The aim is the pressure at which C11F7 (C2/m) has a lattice parameter a of 8.823 Å (tolerance 0.040 Å). Runs were done with optPBE-vdW in VASP. There are no runs outside 0, 2, 4 and 8 GPa, so intermediate settings cannot be checked.

At 0 GPa the result is 8.939 Å. Current result: too high. Pressure usually shortens the lattice parameters, so the correction points one way, and 2 GPa is the next run. It gives 8.725 Å. Result: no match. The neighbouring settings 0 GPa and 2 GPa straddle 8.823 Å, and neither is within the tolerance. 2 GPa is nearest, at 8.725 Å, and a linear estimate between them places the target at about 1.1 GPa.